**Control of the elastic constant C12 of Li2CN2 (I4/mmm) by the biaxial strain in the (001) plane**

The aim is to find the biaxial strain in the (001) plane that brings the elastic constant C12 of Li2CN2 (I4/mmm) to 36 GPa within 1 GPa. We calculate this with PBEsol in Quantum ESPRESSO. We compute this quantity only at -3, -1.5, 0, +1.5 and +3 %.

At 0 %, the calculation yields 32 GPa.

Being too low, this result needs a second run to indicate the direction. At -3 %, we obtain 40 GPa.

The straight line through the two most recent points crosses the target at roughly -1.5 %. Running at -1.5 %, as close as the settings allow, gives 36 GPa.

This run satisfies the tolerance and completes the search.